The question is which pressure gives ScAgO3 (P6_3cm) a lattice parameter c of 11.359 Å, with a tolerance of 0.007 Å. Runs with PBE in GPAW settle it. We can run the calculation only at 0, 2, 4 and 8 GPa.

We begin at 4 GPa and obtain 11.310 Å. So far the value is too low. Given that pressure usually shortens the lattice parameters, the search turns to 0 GPa, where the calculation yields 11.373 Å. The target lies between the results at 0 GPa and at 4 GPa, so we run next at 2 GPa, between the two. It gives 11.340 Å. The settings 0 GPa and 2 GPa are neighbours, and the target 11.359 Å lies between their results, yet neither result falls within the tolerance. The closer of the two is 0 GPa, with 11.373 Å. A straight line between the two results reaches the target at about 0.8 GPa.